## Data for films with (11-20) faces: locating a given surface energy

The aim is to find which of 9 films with (11-20) faces has a surface energy of 0.635 J/m², to within 0.030 J/m². The surface energy is calculated with PET-OMAD-S+D3(BJ) in UPET, one candidate at a time.

Previous calculations give the mean nearest-neighbour distance for each of the candidates. These values are set out in the table that follows.

| candidate | crystal structure | film | mean nearest-neighbour distance (Å) |
|---|---|---|---|
| ZnBeCdSe3(11-20) | P3m1 | 5.9 Å | 2.32 |
| Cd2TeSe(11-20) | P3m1 | 8.8 Å | 2.63 |
| GaAlSb2(11-20) | R3m | 10.9 Å | 2.62 |
| Al2PN(11-20) | P3m1 | 5.2 Å | 1.96 |
| AlGeP(11-20) | P3m1 | 7.8 Å | 2.35 |
| SrIn2P2(11-20) | P6_3/mmc | 8.2 Å | 2.59 |
| ZnSe(11-20) | wurtzite | 6.0 Å | 2.38 |
| ZnSiN2(11-20) | R3m | 6.1 Å | 1.74 |
| Al3As2P(11-20) | P3m1 | 9.9 Å | 2.38 |

Among films with (11-20) faces, a larger mean nearest-neighbour distance has mostly gone with a lower surface energy in earlier results, and the choice of candidates is guided by this. The first calculation, for Cd2TeSe(11-20), yields 0.444 J/m². This is too low, so the next candidate has a smaller mean nearest-neighbour distance: ZnSe(11-20), with 2.38 Å. It gives 0.640 J/m². The search therefore ends here, after two runs, with this crystal as the answer.